We seek the biaxial strain in the (010) plane at which Si6Ge3Sn3N16 (P1) has a minimum direct gap of 2.640 eV, to within 0.006 eV. The answer comes from PBEsol calculations run in GPAW. Runs can be carried out at -2.25, -1.5, -0.75 and 0 %, and at no other setting.

The search begins at 0 %, which yields 2.587 eV.
The opening run, at an outermost setting, returned a value below the target. All remaining candidates lie on one side of it. The search continues with -0.75 %, which gives 2.639 eV.
With this value the target is reached within the tolerance. The search is complete.